### Screening nitrogen-doped crystals for a target maximum gap near the Fermi level

This search looks among 16 nitrogen-doped crystals for one with a maximum gap near the Fermi level of 1.186 eV, within 0.100 eV. Candidates are calculated one by one with PBEsol in VASP.

We start from known values of the change in volume per atom. Earlier calculations give them for all candidates, as listed below.

```
candidate,crystal structure,defect,change in volume (%)
SrHfO3,I4/mcm,"N-doped, cell of 30 atoms",0.624
LaB2ClO4,P-1,"N-doped, cell of 32 atoms",0.428
ScAl2GaO6,Imm2,"N-doped, cell of 40 atoms",0.892
KTaO3,cubic perovskite,"N-doped, cell of 40 atoms",0.560
SnC,P6_3mc,"N-doped, cell of 32 atoms",0.335
Si3SnO8,Cmmm,"N-doped, cell of 48 atoms",0.363
ScZnGaO4,R3m,"N-doped, cell of 28 atoms",0.508
HfSi3O8,C2,"N-doped, cell of 24 atoms",1.331
ZnHgSeS,P3m1,"N-doped, cell of 36 atoms",-3.752
ZrSiC2,R3m,"N-doped, cell of 28 atoms",-0.707
Si3GeO8,C2/m,"N-doped, cell of 36 atoms",0.601
Li3NbO4,I-43m,"N-doped, cell of 32 atoms",0.695
Ti3SiO8,P-4m2,"N-doped, cell of 24 atoms",0.835
Zn2SeS,P-4m2,"N-doped, +2% biaxial strain in the (001) plane, cell of 32 atoms",-3.319
SiC,wurtzite,"N-doped, −0.75% biaxial strain in the (0001) plane, cell of 36 atoms",-0.204
YTaO4,P2_1,"N-doped, cell of 24 atoms",1.111
```

We choose candidates using a trend in earlier results for nitrogen-doped crystals. In these, the maximum gap near the Fermi level is mostly larger when the change in volume per atom is larger.

1. The search begins with N-doped ScZnGaO4. Its maximum gap near the Fermi level is 1.901 eV.
2. The result is above the target. The next choice is N-doped ZrSiC2, with a smaller change in volume per atom of −0.707 %. It gives 1.181 eV.

The value fits the target within the tolerance. The search ends after two runs.